We want to know at what biaxial strain in the (111) plane the mean nearest-neighbour distance of TiCoSb (half-Heusler) comes to 2.55 Å, give or take 0.01 Å. To find out, we run revPBE in Quantum ESPRESSO. Runs can only be done at the following settings: -3, -2, -1 and 0 %.

Starting at −2 %, we obtain 2.53 Å.

It helps to remember that stretching a crystal usually moves its atoms apart. Our value is too low, so −1 % is the next setting on the right side, and it gives 2.55 Å. That is close enough to 2.55 Å, and the search ends after two runs.